## A search among crystals of space group Pm-3m for a given density of states near the Fermi level

We searched among 11 crystals of space group Pm-3m for one with a density of states near the Fermi level of 1.017 states/eV per atom, within 0.030 states/eV per atom, calculating the density of states near the Fermi level with r2SCAN+rVV10 in VASP 6.6.1 for one candidate at a time. The structures entering the calculations were taken from an earlier relaxation with PBEsol. The mean atomic mass of each candidate is already known and is listed in the following table.

```
candidate  mean atomic mass (u)
TiNb3N4                      48
Sc3AlPb                      74
Sc3PbC                       71
LaB6                         29
In4C3N                       64
Ti4C3N                       30
Cr4C3N                       32
YB6                          22
Co4N                         50
Ru4N                         84
Zr4C3N                       52
```

Since earlier results for crystals of space group Pm-3m show that a higher density of states near the Fermi level is mostly found where the mean atomic mass is higher, the search was directed accordingly. For the first candidate, Cr4C3N, we obtain a density of states near the Fermi level of 0.342 states/eV per atom. The value falls short of the target, and we therefore selected Sc3PbC, whose mean atomic mass of 71 u is higher. Its calculation gives 0.484 states/eV per atom. This is below the target, so we turned to a crystal with a higher mean atomic mass, namely Ru4N (84 u), which gives 1.033 states/eV per atom. This candidate is accordingly the crystal in question, which brought the search to an end.